This section determines the strain along [100] under uniaxial stress that brings the minimum direct gap of BaPb3O4 (I4mm) to 4.61 eV, to within 0.01 eV, using MN15 as implemented in VASP. All structures had first been relaxed using r2SCAN, and these calculations start from the relaxed geometries. Calculations are available only at the settings -0.75, 0, +0.75 and +1.5 %.

The first run, at 0 %, gives 4.55 eV.

The value is below the target, and one result alone does not indicate the direction to go. A second run at +1.5 % gives 4.43 eV.

A straight line through the last two runs reaches the target at about -0.75 %. The nearest available setting is -0.75 %, which gives 4.61 eV.

This meets the target of 4.61 eV within the tolerance, and the search concludes after three runs.